The electron affinity across single layers and the crystal closest to a target

We search 8 single layers for an electron affinity of 4.8 eV, within 0.1 eV, calculating one candidate after another with LDA in VASP. Structure relaxation was done first, with PBEsol, and the values here build on those structures.

Earlier calculations provide the band gap for every candidate, listed in the following table.

\begin{tabular}{lr}
\hline
candidate & band gap (eV) \\
\hline
GaSe & 1.8 \\
SnPHO3 & 4.0 \\
MoTeSe & 1.4 \\
SnPHSe3 & 1.3 \\
GeSn2Se4S2 & 0.4 \\
SnPHS3 & 2.0 \\
NbRhS4 & 0.2 \\
ZrSnS4 & 0.1 \\
\hline
\end{tabular}

Among single layers, a larger band gap has mostly gone with a smaller electron affinity in earlier results. That guides which candidate we try.

1. We start with NbRhS4: 5.8 eV.
2. Above the target, so a larger band gap is next: MoTeSe with 1.4 eV. Result: 3.9 eV.
3. From the last two results, a straight line gives a band gap of about 0.8 eV. Closest among the rest is GeSn2Se4S2 at 0.4 eV, which gives 5.7 eV.
4. A linear estimate through the last two points suggests a band gap near 0.9 eV. SnPHSe3, with 1.3 eV, is the nearest candidate left, and it gives 4.1 eV.

After four runs, the picture is this: the rule points to a band gap somewhere from 0.4 eV to 1.3 eV, and we have no untried candidate inside that range. The nearest result came from SnPHSe3, with 4.1 eV.